At which share of Sb replaced by As does the volume per atom of AlIn4Sb5 (I-4) reach 34.997 Å³, within 0.300 Å³? Calculations with PBE in VASP answer this. The available settings are 0, 20, 60, 80 and 100 %, and no others.

The first run is at 80 %. It gives 29.538 Å³.

Too low. One point cannot show the direction. We try 60 % and get 30.876 Å³.

Right direction, not far enough. We continue to 20 % and get 33.611 Å³.

The last step helped, but more is needed. So the next run is at 0 %. It gives 35.122 Å³.

The result is close enough to 34.997 Å³. The search ends after four runs.

To hit 34.997 Å³ exactly, interpolation suggests a setting of about 1.7 %.